The Debye temperature of crystals that contain hafnium and the search for a target value

We look among 13 crystals that contain hafnium for one with a Debye temperature of 285 K, within 20 K. The Debye temperature is calculated with PET-OMat-S in UPET 0.3.1, one candidate after another.

We begin from the mean nearest-neighbour distance of the candidates, taken from earlier calculations and given in the table that follows.

| candidate | structure | mean nearest-neighbour distance (Å) |
|---|---|---|
| HfTi2NbN4 | C2/m | 2.143 |
| HfSiGe | F222 | 2.685 |
| HfFePdSi2 | I-4m2 | 2.448 |
| HfTaSi | Pnma | 2.653 |
| HfTi2C2N | P-3m1 | 2.191 |
| HfV3C4 | C2/m | 2.078 |
| HfMoSi | Ima2 | 2.617 |
| Hf2TiMo | Heusler | 2.910 |
| Hf3Ge | Pm-3n | 2.799 |
| ZrHf3O8 | C222 | 2.068 |
| HfCo | CsCl type | 2.735 |
| Hf2SiGeO8 | Pm | 1.917 |
| Zr2HfMoSi4 | Pm | 2.568 |

To guide the choice, we rely on earlier results for crystals that contain hafnium: in these, a larger mean nearest-neighbour distance is mostly found together with a lower Debye temperature.

Starting with HfV3C4, we obtain a Debye temperature of 697 K. This is too high, so the next candidate should have a larger mean nearest-neighbour distance. We take Hf2TiMo, with a mean nearest-neighbour distance of 2.910 Å, and obtain 178 K. Drawing a straight line through the last two results, we expect the target near a mean nearest-neighbour distance of 2.738 Å. The closest remaining candidate is HfCo (2.735 Å), which yields 294 K. This crystal therefore meets the target of 285 K within the tolerance, and the search ends after three runs.